**Pressure and the volume per atom of Ga2TeS (P4/mmm)**

The goal is the pressure at which Ga2TeS (P4/mmm) has a volume per atom of 21.13 Å³, to within 0.06 Å³. Runs use AM05 in VASP 6.6.1. Runs are only possible at the settings 0, 1, 2 and 4 GPa.

The first run, at 1 GPa, gives 20.95 Å³.

The current result is too low, and pressure lowers the volume per atom. The search therefore moves to 0 GPa and obtains 21.27 Å³. The search ends without a match. The target of 21.13 Å³ falls between the results of the neighbouring settings 0 GPa and 1 GPa, and both miss it by more than the tolerance. 0 GPa comes closest, at 21.27 Å³. Linear interpolation puts the target near 0.4 GPa.